We are looking for a crystal with an ionisation energy of 5.641 eV, within 0.100 eV, among 12 single layers. The ionisation energy of each candidate is calculated with PBE+D3(BJ) in VASP 6.6.1, one by one. We can start from earlier results, which give the following values of band gap for the candidates.

| candidate | band gap (eV) |
|---|---|
| W4MoS10 | 1.853 |
| GaCuBr4 | 0.439 |
| TiCdCl6 | 2.031 |
| NaSbTeSe | 0.435 |
| WO2 | 1.443 |
| As2Te3 | 0.648 |
| AlGaIn2Se6 | 1.158 |
| ScAsS3 | 1.359 |
| CaHBr | 4.234 |
| GaIn3Se3S | 1.658 |
| AlOF | 5.725 |
| Sc2Te2Se | 0.569 |

Past results for single layers point the way, since a larger band gap in these crystals has mostly come with a higher ionisation energy. The search begins with GaCuBr4, giving 5.109 eV. The value lies below the target. A crystal with a larger band gap should help, so AlGaIn2Se6 (1.158 eV) is next, giving 5.399 eV. A linear estimate from the last two results points to a band gap near 1.758 eV. Of those still untested, W4MoS10 is closest at 1.853 eV, and it comes out at 5.702 eV. This crystal fits the target of 5.641 eV, and the search ends here.